Goal: find, among 13 crystals that contain iron, a crystal whose density is within 0.3 g/cm³ of 5.0 g/cm³. The density of each candidate is calculated separately with r2SCAN in VASP.

The mean atomic mass of each candidate is known in advance:

```
candidate           mean atomic mass (u)
Fe3B (Pnma)                           45
FePd (CsCl type)                      81
FeRuBi2O6 (R3)                        67
FeCoNi2 (P4mm)                        58
CaFeSi2O6 (C2/c)                      25
NaFeSb2O6 (R3)                        42
CsFeMo2O8 (P-3m1)                     42
FeCo (CsCl type)                      57
LaFeAsO (P4/nmm)                      71
LiFeP (P4/nmm)                        31
Ba2TaFeO6 (P4/mmm)                    61
FePt (P4/mmm)                        125
FePb2 (I4/mcm)                       157
```

Among crystals that contain iron, a higher mean atomic mass has mostly gone with a higher density in earlier results, and the search uses this as a guide.

The search begins with LiFeP, which gives 4.0 g/cm³. To bring the value up, NaFeSb2O6 is chosen for its higher mean atomic mass of 42 u. It yields 5.1 g/cm³. This crystal meets the target of 5.0 g/cm³, and the search stops here.